TeSO6 (R-3): setting the lattice parameter a by way of the pressure

The question here is at which pressure the lattice parameter a of TeSO6 (R-3) reaches 4.644 Å, within 0.003 Å, and we answer it with TPSS calculations in VASP 6.6.1. Now, runs can be done at 0, 1.5, 3 and 4.5 GPa, but not at any other setting.

We start at 0 GPa, which gives 4.692 Å.

What we have so far is too high. Physics helps here: pressure usually shortens the lattice parameters. Following that, the next setting is 3 GPa, and it gives 4.644 Å. That is within the tolerance of the target, so the search stops here.